Find, with r2SCAN in VASP, the biaxial strain in the (0001) plane that gives ZnCd2HgS4 (P3m1) a strain normal to the plane of 1.354 % within 0.100 %. Only the settings -1.6, -0.8, +0.8 and +1.6 % are available for runs.

First, at +1.6 %, the result is −1.340 %.

The value is too low. Since a crystal that is stretched in a plane usually gets thinner across it, the next setting is −0.8 %, which gives 0.675 %.

A straight line through the last two runs reaches the target near −1.61 %. The nearest available setting, −1.6 %, gives 1.336 %.

This matches 1.354 % within the tolerance. The search ends after three runs.

The runs are listed below in the order in which they were made.

```json
[
  {"strain (%)": 1.6, "normal strain (%)": -1.340},
  {"strain (%)": -0.8, "normal strain (%)": 0.675},
  {"strain (%)": -1.6, "normal strain (%)": 1.336}
]
```